**Control of the shear strain between [100] and [001] to set the mean nearest-neighbour distance of La3Ru8B6 (Fmmm)**

The target is a mean nearest-neighbour distance of 2.300 Å ± 0.002 Å for La3Ru8B6 (Fmmm). The shear strain between [100] and [001] is varied and each setting is evaluated with PBE in GPAW 26.7.0. Calculations are available only at the following settings: 0, +1.8, +3.6 and +5.4 %.

At 0 %, the initial calculation yields 2.336 Å. With the first result, obtained at the end of the range, exceeding the target, the remaining candidates all lie on one side. +3.6 % follows and yields 2.313 Å. Taking the last two results as linear gives about +5.6 % for the target. The nearest available setting is +5.4 %, with 2.301 Å. The target of 2.300 Å is thus reached within tolerance after three runs.